Aim of this experiment: find the pressure that brings the lattice parameter a of Sn (diamond) to 6.52 Å (tolerance 0.01 Å). Method: PBEsol, as implemented in the unnamed plane-wave code. In this protocol, the allowed settings are fixed to 0, 0.5, 1, 1.5 and 2 GPa. Intermediate settings cannot be run.

At 1.5 GPa, the first calculation gives 6.47 Å.

Known from physics: pressure usually shortens the lattice parameters. With the current value too low, the search moves to 0.5 GPa and obtains 6.52 Å.

Since this value is within the tolerance, we stop here, after two runs.